The task is to find the biaxial strain in the (0001) plane at which Ti4VCN4 (R3m) has a volume per atom of 9.089 Å³, to within 0.010 Å³, using calculations with LDA in SIESTA. The set of possible settings is fixed: runs can be made at -0.75, 0, +0.75 and +1.5 %, but not at any other value.

A first run at +0.75 % gives a value of 9.176 Å³.
Our current result is too high, and we know that stretching a crystal usually gives it more volume. This tells us which side of the range to search, and the next run, with -0.75 %, gives 9.002 Å³.
A straight line through the last two runs reaches the target at about 0.00 %. The nearest available setting is 0 %, and it gives 9.089 Å³.
This lies within the tolerance of the target, so the search ends here.